Among 8 films with (11-20) faces that contain germanium, we seek one with an electron affinity of 3.38 eV ± 0.02 eV, computing candidates in turn with LDA using CP2K. All crystal structures had been relaxed with PBE prior to these calculations. From earlier calculations, the candidates have the following band gaps:

```
candidate        crystal structure             film  band gap (eV)
Si3Ge2Sn(11-20)               P3m1  4.1 Å, H-capped          2.064
Ge(11-20)                      R-3  7.5 Å, H-capped          0.957
CdGeN2(11-20)                  R3m            8.4 Å          0.200
Si3GeSn2(11-20)               P3m1  4.2 Å, H-capped          1.961
Ge2Sn(11-20)                 P-3m1  6.4 Å, H-capped          0.922
SiGe2Sn(11-20)                 R3m  4.2 Å, H-capped          1.835
Si2Ge3Sn(11-20)               P3m1  8.2 Å, H-capped          1.025
SiGe(11-20)                   P3m1  8.0 Å, H-capped          1.220
```

The choice is guided by earlier results for films with (11-20) faces that contain germanium: those with a larger band gap mostly have a smaller electron affinity.

1. We start with Si3Ge2Sn(11-20), whose electron affinity comes out as 2.92 eV.
2. Since the value lies below the target, we turn to SiGe2Sn(11-20), whose band gap is smaller at 1.835 eV. It gives 3.07 eV.
3. A straight line through the last two results puts the target at a band gap of about 1.362 eV. Of the remaining candidates, SiGe(11-20) (1.220 eV) comes nearest and gives 3.22 eV.
4. The result falls short of the target. Next is Ge(11-20), with a smaller band gap of 0.957 eV, which yields 3.39 eV.

This crystal meets the target of 3.38 eV, ending the search after four runs.